At which thickness of a film with (11-20) faces does the ionisation energy of BP (wurtzite) come to 5.57 eV, within 0.03 eV? This is answered with calculations using HSE06@PBE in GPAW. All structures used here had first been relaxed with PBE. The choice is limited to 4.8, 8, 11.2 and 14.4 Å, because runs were possible only at these settings.

The search begins at 4.8 Å, and the result there is 6.19 eV. With the first run at the limit of the range and its value too high, only the settings on the far side were left to try. 8 Å came next and gave 6.13 eV. This moved toward the target without reaching it, so we go further to 14.4 Å, which gives 5.58 eV. This meets the target within the tolerance, which ended the search.